Question: which of the 9 crystals of space group R3m that contain arsenic reaches an elastic constant C11 of 96.01 GPa, within 2.00 GPa? It is answered by calculating one candidate at a time with PBE in VASP.

Known formation energies of the candidates, from earlier calculations, are listed below.

| candidate | formation energy (eV/atom) |
|---|---|
| Al2In3As4P | −0.325 |
| Al4InAs2P3 | −0.483 |
| Al3Ga2AsP4 | −0.511 |
| Ga5SbAs2P2 | −0.295 |
| AlIn4As3P2 | −0.266 |
| Sb7As | 0.014 |
| Al4GaSbAs4 | −0.369 |
| Al3GaSb3As | −0.216 |
| AlIn4As4P | −0.270 |

Since earlier results for crystals of space group R3m that contain arsenic mostly pair a higher formation energy with a lower elastic constant C11, this trend directs the search.

First comes Sb7As. Its elastic constant C11 is 85.08 GPa.

To bring the value up, Al3GaSb3As is taken next, since its formation energy is lower (−0.216 eV/atom). The result is 96.25 GPa.

Since this result meets the target within the tolerance, this crystal is the answer.